Finding the share of Si replaced by Pb that gives Si3Ge4Sn (Amm2) a target mean nearest-neighbour distance

Using PBE in the unnamed code, the share of Si replaced by Pb was adjusted from run to run to bring the mean nearest-neighbour distance of Si3Ge4Sn (Amm2) to 2.45 Å, within 0.01 Å. The available settings are limited to 0, 33.3, 66.7 and 100 %.

At 33.3 %, the starting point, the result is 2.50 Å.

As the result exceeds the target and one run cannot indicate the way to go, a further calculation is done at 0 %, with a result of 2.45 Å. That lies close enough to 2.45 Å, and the search stops after two runs.